## Setting the volume per atom of MgSiO3 (P2_1/c) through the choice of biaxial strain in the (010) plane

Find the biaxial strain in the (010) plane for which the volume per atom of MgSiO3 (P2_1/c) is 10.86 Å³, to within 0.02 Å³. The volume per atom comes from rigid-ion Morse calculations in LAMMPS. The available settings are -1.6, -0.8, 0, +0.8 and +1.6 %. There are no runs at any other setting.

The first run is at 0 % and gives 10.73 Å³. We know that stretching a crystal usually gives it more volume. With the current value too low, that points to +1.6 %, and the run there gives 10.98 Å³. On a straight line through the last two results, the target sits at about +0.83 %. At +0.8 %, the nearest setting, we get 10.85 Å³. That is close enough to 10.86 Å³, within the tolerance, so the search ends after three runs.

Here are all the runs from above, in the order they were done.

| strain (%) | volume per atom (Å³) |
|---|---|
| 0 | 10.73 |
| 1.6 | 10.98 |
| 0.8 | 10.85 |